The lattice parameter b of BiSbTe2Se (R3m) is to be brought to 4.212 Å, within 0.002 Å, by adjusting the share of Se replaced by S. Each run is a PBE+D3(BJ) calculation in VASP. The available runs are limited to the settings 0, 33.3, 66.7 and 100 %.

The initial run is made at 0 % and gives 4.245 Å. At the extreme setting used first, the value was too high. This leaves only the settings on one side to be tried. The run at 33.3 % gives 4.229 Å. A linear estimate from the last two results places the target near 69 %. The closest setting that can be used is 66.7 %, which yields 4.212 Å. That result lies within the tolerance, and the search is complete.